The aim was to find the strain along [100] under uniaxial stress at which ZnSn7O8 (Cm) has a transverse strain of -0.22 %, to within 0.05 %, using rev-vdW-DF2 calculations in VASP 6.6.1. The available runs are restricted to -2, -1, +1 and +2 %, and intermediate settings were not computed.

Starting at -1 %, we obtain 0.22 %. The value so far is too high, and since a crystal that is stretched in one direction usually shrinks across it, the next run moved to +1 %, which gave -0.24 %. This is within the tolerance, which ends the search after two runs. To reach exactly -0.22 %, the interpolated setting would be about +0.91 %.